For WTe2 (P6_3/mmc), the biaxial strain in the (0001) plane is sought at which a band gap of 0.735 eV is obtained, with a tolerance of 0.004 eV. All runs were carried out with rev-vdW-DF2 in Quantum ESPRESSO. Runs can be carried out at 0, +0.8, +1.6 and +2.4 % and at no other settings.

A first run at 0 % gives 0.744 eV. A value that was too high was obtained at the extreme setting used first, so that only one side of the range was left to be searched. The calculation with +1.6 % gave 0.710 eV. Since the results at 0 % and +1.6 % bracket the target, an intermediate setting, +0.8 %, is chosen. It yields 0.734 eV. This result meets the target within the tolerance. The search was accordingly concluded, three runs having been made in all. By interpolating between the calculated points, a setting of about +0.720 % is estimated for a value of exactly 0.735 eV.